For Hf3Ti5Si8 (Pmm2), the pressure is varied until the volume per atom comes to 14.3 Å³ within 0.1 Å³. Method: PBEsol, program: GPAW 26.7.0. The available settings are limited to 0, 5, 10 and 20 GPa.

The first run is made at 0 GPa. Result: 15.6 Å³. Result so far: too high. It is known that pressure lowers the volume per atom. Accordingly, 5 GPa was run next and gave 15.0 Å³. The last two runs, joined by a straight line, put the target near 10.8 GPa. At 10 GPa, the nearest available setting, 14.3 Å³ is obtained. This is within the tolerance, and the search ends.